Search among 12 arsenic-doped crystals for a substitution energy of -1.209 eV (tolerance 0.200 eV). Each candidate run separately, HSE06 in the unnamed code. From earlier calculations, change in volume per atom is already available for each candidate:

```
candidate	crystal structure	defect	change in volume (%)
Mg2GaCuSe4	I-42m	As-doped, cell of 40 atoms	0.238
Ta3S5	P1	As-doped, cell of 32 atoms	0.397
SrPdP	P6_3/mmc	As-doped, cell of 24 atoms	0.998
In	I4/mmm	As-doped, cell of 32 atoms	-0.850
BeSiN2	Pna2_1	As-doped, cell of 64 atoms	3.172
Zr5Si3	P6_3/mcm	As-doped, cell of 32 atoms	0.012
ScPd6Sb	P4/mmm	As-doped, cell of 32 atoms	-0.815
Sc2BiP	P6_3/mmc	As-doped, cell of 32 atoms	-1.440
IrGe4	P3_121	As-doped, cell of 30 atoms	-0.134
La3SnO3	C2/m	As-doped, cell of 28 atoms	3.683
Zr3Ti3SiGe2	P-62m	As-doped, cell of 54 atoms	-0.163
IrO2	P4_2/mnm	As-doped, cell of 24 atoms	5.690
```

The choice of candidates relies on earlier results for arsenic-doped crystals, in which a larger change in volume per atom has mostly come with a higher substitution energy.

First candidate: As-doped SrPdP. Substitution energy: 0.048 eV.

Too high, so the search moves to a smaller change in volume per atom. As-doped IrGe4, with -0.134 %, gives -0.234 eV.

Above target. The next candidate, As-doped In, has a smaller change in volume per atom of -0.850 % and returns 0.450 eV.

Against the heuristic: As-doped In is further from the target. Change in volume per atom is not all that counts. Continuing. To bring the value down, we go to a smaller change in volume per atom. The candidate As-doped Sc2BiP, at -1.440 %, gives -1.251 eV.

That meets the target of -1.209 eV, so this crystal is the one looked for. Stopped after four runs.